**Looking through crystals of three elements for a crystal of the right effective hole mass**

Among 12 crystals of three elements, the goal is an effective hole mass of 0.82 mₑ, within 0.02 mₑ. Candidates are calculated individually with PBE using VASP. The band gap values below come from earlier calculations, one for each candidate.

<table>
<tr><th>candidate</th><th>structure</th><th>band gap (eV)</th></tr>
<tr><td>Al3GaSe6</td><td>R3</td><td>0.407</td></tr>
<tr><td>ScInO3</td><td>I4/mcm</td><td>1.485</td></tr>
<tr><td>Na3AsSe4</td><td>P-42_1c</td><td>0.540</td></tr>
<tr><td>MgZn6O7</td><td>Cm</td><td>0.918</td></tr>
<tr><td>Al3AsN2</td><td>Cmc2_1</td><td>1.922</td></tr>
<tr><td>Pb4Te3Se</td><td>P3m1</td><td>1.017</td></tr>
<tr><td>Ga3InN4</td><td>Cm</td><td>0.852</td></tr>
<tr><td>AlBP2</td><td>P3m1</td><td>0.479</td></tr>
<tr><td>Mg7Te6Se</td><td>R-3m</td><td>0.430</td></tr>
<tr><td>RbLuO2</td><td>R-3m</td><td>3.323</td></tr>
<tr><td>Al5AsP4</td><td>Imm2</td><td>1.444</td></tr>
<tr><td>ZnSiSb2</td><td>I-42d</td><td>0.310</td></tr>
</table>

Earlier results show that, for crystals of three elements, those with a larger band gap mostly have a larger effective hole mass. The choice of candidates follows this.

1. First up is Al3AsN2, and its effective hole mass is 0.89 mₑ.
2. The value is above the target. A crystal with a smaller band gap is needed, so I took ScInO3 (band gap of 1.485 eV), and it gives 0.82 mₑ.

This crystal matches the target within tolerance, which ends the search.